We are looking for a mean nearest-neighbour distance of 2.11 Å, within 0.03 Å, among 12 crystals of space group Cm. The mean nearest-neighbour distance is calculated for one crystal at a time, with PET-MAD-S 1.6 in UPET. Each candidate's mean atomic mass is known in advance and listed here.

```
candidate       mean atomic mass (u)
Si7GeSn3C3                        47
HfSi4C5                           35
GaIn2As2P                         80
WMoAs2P2                          82
TaNb3Sb2As2                      107
AlGa2Cd3Bi3Te3                   126
Be6Te5S                           60
Y3ScGaInN6                        48
NbVWO8                            41
Zn3Cd2PbSe6                       92
YGaN2                             47
ScBAs2                            51
```

For crystals of space group Cm, earlier results show the mean atomic mass and the mean nearest-neighbour distance mostly rising together, so a higher mean atomic mass suggests a larger mean nearest-neighbour distance. That guides our choice.

First up is GaIn2As2P, with a result of 2.47 Å. That's above the target. Next is Si7GeSn3C3, whose mean atomic mass is lower at 47 u, and it gives 2.10 Å. This is within the tolerance. The answer is Si7GeSn3C3, with 2.10 Å, found after two runs.